Among 15 films with (010) faces, I'm looking for one whose electron affinity comes to 2.520 eV, within 0.100 eV. Method: PBE in GPAW, one candidate per run. All structures come from an earlier relaxation with PBEsol. For each candidate, the band gap from earlier calculations is as follows.

```
candidate       crystal structure              film  band gap (eV)
ZrS2(010)                  P2_1/c            12.7 Å          0.766
ZrTiO4(010)                    Pc            14.9 Å          2.921
Cd2SnO4(010)                 Pbam            14.9 Å          0.548
ZrHfO4(010)                  Pmmn             5.4 Å          2.486
AlGa2AsP2(010)                 Cm             7.8 Å          1.182
ZnCd2SeS2(010)               Imm2            12.2 Å          1.536
AlBN2(010)                 Pmc2_1            10.0 Å          2.109
Sc2TiSiO7(010)                 Cm            13.0 Å          3.719
Hf2In2O7(010)                C2/m             9.0 Å          2.776
Ga2InP3(010)                 Imm2             5.9 Å          0.240
Si5Ge(010)                   Imm2  17.4 Å, H-capped          0.811
PbF2(010)                    Pnma             7.7 Å          4.361
LiLa2TaO6(010)             P2_1/c            11.5 Å          3.518
PtI2(010)                  P2_1/c            12.8 Å          0.467
Zn2NCl(010)                Pna2_1            10.9 Å          2.174
```

Earlier results for films with (010) faces show that those with a larger band gap mostly have a smaller electron affinity. That guides which candidate to try. The first run is for Cd2SnO4(010): 5.300 eV. That's too high, so next is a crystal with a larger band gap: Sc2TiSiO7(010), at 3.719 eV. It gives 2.517 eV. This result fits, so this crystal is the answer and the search ends.